Calculations with PBEsol in VASP determine the strain along [001] under uniaxial stress at which the uniaxial stress of WO3 (P4/ncc) comes to 1.4 GPa, within 0.3 GPa. The available settings are limited to -1.5, -0.75, +0.75 and +1.5 %.

A first calculation at -0.75 % yields -1.7 GPa. It is known that more stretching needs more tensile stress. The value so far being too low, +1.5 % was chosen next and gave 2.6 GPa.

By a straight line through the two latest values, the target lies at about +0.87 %. At +0.75 %, the nearest setting, the result is 1.4 GPa. This is within the tolerance. The search ends after three runs.